At which share of In replaced by Al does the lattice parameter a of GaIn3N4 (Pm) reach 5.4020 Å, within 0.0200 Å? Calculations with PBEsol in VASP are used to answer this question. Within this study, a crystal can be computed at 0, 33.3, 50, 83.3 and 100 % only.

At 0 %, the starting point, the calculation returns 5.5876 Å.

With the extreme setting of the first run giving too high a result, every remaining candidate lay on a single side of it. Of these, 33.3 % was tried next, and the calculation returned 5.4145 Å.

This meets the target within the tolerance, and two runs were needed in all.